The question is which of 14 crystals that contain gallium has an estimated Vickers hardness of 5.15 GPa, within 0.20 GPa. Candidates were calculated one after another with PBE using VASP 6.6.1. The volume per atom of each candidate, as known from earlier calculations, is listed in the following table.

| candidate | volume per atom (Å³) |
|---|---|
| GaAs (Pa-3) | 21.9 |
| Al3GaSb2As2 (Fmm2) | 26.8 |
| Al2GaB2N5 (R3m) | 9.0 |
| Ga4SbAsP2 (P-42m) | 23.7 |
| Al4GaAsP4 (Cm) | 21.4 |
| GaIn2Sb2As (P3m1) | 32.1 |
| Ga3BAs4 (P-43m) | 21.0 |
| GaIn4As3P2 (Imm2) | 27.1 |
| Ga4P3N (P-43m) | 18.3 |
| AlGaSbAs (Pm) | 26.9 |
| AlGa3P4 (P-4m2) | 20.9 |
| Al3GaP2N2 (Pm) | 15.2 |
| GaSb (zinc blende) | 30.0 |
| AlGa3InSb5 (R3m) | 31.4 |

Earlier results for crystals that contain gallium show that those with a larger volume per atom mostly have a lower estimated Vickers hardness. This relation was used to guide the choice of candidates.

A value of 4.33 GPa was obtained for the first candidate, GaSb.

A crystal with a smaller volume per atom was needed after this low value, and GaIn4As3P2, at 27.1 Å³, was calculated, giving 4.47 GPa.

Drawing a straight line through the last two results gives a volume per atom of about 13.0 Å³. Calculation of Al3GaP2N2, the nearest remaining candidate at 15.2 Å³, yielded 10.06 GPa.

The two most recent results, joined by a straight line, point to a volume per atom of roughly 25.7 Å³. Al3GaSb2As2, with 26.8 Å³, is the nearest remaining candidate, and its calculation gave 5.05 GPa.

The search was accordingly concluded, this crystal being the one that was looked for.